The search is among 10 point defects in crystals that contain sulfur. The target is a change in volume per atom of −1.003 %, within 0.200 %. Calculations are made singly, with PBE+D3(BJ) in VASP 6.6.1. For each candidate, distance to the site's neighbours has already been calculated. The results are given in the table.

```
candidate,crystal structure,defect,mean distance to neighbours (Å)
Mo2TeSe2S,P3m1,"Cl-doped, +1.6% biaxial strain in the (0001) plane, cell of 24 atoms",2.483
TaMoSeS3,P3m1,"Sb-doped, cell of 24 atoms",2.578
Zr2HfSe4S2,P3m1,"Bi-doped, cell of 36 atoms",3.053
Ga4Te2SeS,P3m1,"Cl-doped, cell of 32 atoms",2.687
NbWS4,P-6m2,"Bi-doped, cell of 24 atoms",3.029
TaMoSe2S2,P-6m2,"Cl-doped, cell of 24 atoms",2.561
WMoSeS3,P3m1,16.7% P,2.428
Pd3P2S8,P-3m1,16.7% In,2.779
Al2SeS,R3m,"Pb-doped, cell of 28 atoms",2.740
Sn3SeS5,Cm,6.67% As,2.697
```

For point defects in crystals that contain sulfur, earlier results indicate that distance to the site's neighbours and change in volume per atom mostly rise together. The candidates are chosen with this in mind.

1. For Sn3SeS5 with 6.67% As, taken first, a change in volume per atom of −2.043 % is found.
2. The result is too low. A larger distance to the site's neighbours is therefore sought. Pd3P2S8 with 16.7% In is chosen (2.779 Å), and it gives 1.657 %.
3. By a linear estimate, a distance to the site's neighbours of about 2.720 Å is needed. The closest remaining candidate is Pb-doped Al2SeS (2.740 Å). The result is 0.560 %.

The search ends without a match. From the results so far and the search rule, the wanted crystal should have a distance to the site's neighbours between 2.697 Å and 2.740 Å. No untried candidate falls in this range. The closest result was obtained for Sn3SeS5 with 6.67% As, at −2.043 %.